This section describes a search among 11 crystals that contain lithium for a band gap of 0.898 eV, within a tolerance of 0.200 eV. Each candidate was calculated in turn with PBEsol as implemented in CP2K 2026.2. The geometries entering these calculations come from a prior relaxation with r2SCAN.

The table below lists the mean atomic mass of each candidate, which is already known.

| candidate | structure | mean atomic mass (u) |
|---|---|---|
| LiBiSe3 | R-3c | 90.57 |
| Li2MgC2O6 | R-3 | 14.38 |
| NaLiMg2F6 | Amm2 | 19.25 |
| Li4V2WMoO8 | P-1 | 33.59 |
| Li2CuO2 | Immm | 21.88 |
| NaLiTa2Se6 | Amm2 | 86.57 |
| Li7SbO6 | R3 | 19.02 |
| Li3BrO | Pm-3m | 23.34 |
| Li3PdRu3O8 | R-3m | 37.23 |
| LiZnAuSn | F-43m | 97.00 |
| LiAg3 | I4/mmm | 82.64 |

Earlier results for crystals that contain lithium show that those with a higher mean atomic mass mostly have a smaller band gap. We use this to guide the choice of candidates.

1. The first candidate is LiZnAuSn, whose band gap comes out as 0.000 eV.
2. Too low a value calls for a lower mean atomic mass. The next candidate is NaLiTa2Se6, at 86.57 u, and it gives 0.909 eV.

This crystal satisfies the target of 0.898 eV, which ends the search.